### Target volume per atom of Al3InN4 (Cm): scan over strain along [001] under uniaxial stress

The task was to find the strain along [001] under uniaxial stress at which the volume per atom of Al3InN4 (Cm) reached 11.604 Å³, within 0.005 Å³. This was answered with calculations using PBEsol in VASP 6.6.1. Runs were limited to -1, -0.5, 0, +0.5 and +1 %, and the answer was sought among these settings only.

The search began with a run at 0 % and a result of 11.633 Å³.

Because stretching a crystal usually gives it more volume, a value that was too high pointed towards -0.5 %. The run at -0.5 % gave 11.606 Å³. That result was close enough to 11.604 Å³, so the search stopped after two runs.